Which of 11 mercury-doped crystals has a substitution energy of 0.76 eV, within 0.09 eV? I calculate the substitution energy with r2SCAN in VASP, one candidate at a time.

Earlier calculations give the change in volume per atom for each candidate, as listed here.

| candidate | crystal structure | defect | change in volume (%) |
|---|---|---|---|
| AlSb | Pa-3 | Hg-doped, cell of 32 atoms | 0.411 |
| CdSe | wurtzite | Hg-doped, cell of 36 atoms | 0.149 |
| NaInSe2 | R-3m | Hg-doped, cell of 28 atoms | 0.317 |
| InSb | Cmcm | Hg-doped, cell of 24 atoms | 0.187 |
| AlIn3O6 | R3 | Hg-doped, cell of 40 atoms | 0.750 |
| CdTe | zinc blende | Hg-doped, cell of 32 atoms | 0.047 |
| Mg5Te3Se2 | R-3m | Hg-doped, cell of 30 atoms | 1.204 |
| MgTe | wurtzite | Hg-doped, cell of 36 atoms | 0.299 |
| K2NaGaAs2 | C2/c | Hg-doped, cell of 24 atoms | 1.671 |
| MgGa2SnAs4 | I-42m | Hg-doped, cell of 40 atoms | 0.988 |
| Li2CdPb | Heusler | Hg-doped, cell of 32 atoms | -0.257 |

To pick candidates, I rely on what earlier results show for mercury-doped crystals: those with a larger change in volume per atom mostly have a higher substitution energy. Starting with Hg-doped MgGa2SnAs4, I find 1.61 eV. Since the value is too high, I move to Hg-doped AlIn3O6, whose change in volume per atom is smaller at 0.750 %. The result is 5.18 eV. This does not follow the rule of thumb: the result for Hg-doped AlIn3O6 is further from the target. So change in volume per atom is not everything, and the search goes on. I need a lower value, so I go to a crystal with a smaller change in volume per atom. For Hg-doped Li2CdPb, with -0.257 %, I get -0.19 eV. A straight line through the last two results puts the target at a change in volume per atom of about -0.079 %. Of the candidates left, Hg-doped CdTe comes nearest (0.047 %), and it gives 0.77 eV. With this result I have found the crystal I was looking for.